Calculations with PET-OMAD-S (UPET 0.3.1) are used to find the biaxial strain in the (0001) plane that brings the volume per atom of AlWN2 (P3m1) to 11.27 Å³, within 0.03 Å³. Calculations are available only at the following settings: -1.2, 0, +1.2 and +2.4 %.

At 0 %, the initial calculation yields 11.02 Å³.

The current value is too low. Since stretching a crystal usually gives it more volume, the next run uses +2.4 % and gives 11.43 Å³.

A linear fit to the two most recent results places the target near +1.5 %. At +1.2 %, the nearest setting available, the result is 11.25 Å³.

This meets the target of 11.27 Å³ within tolerance, and the search stops.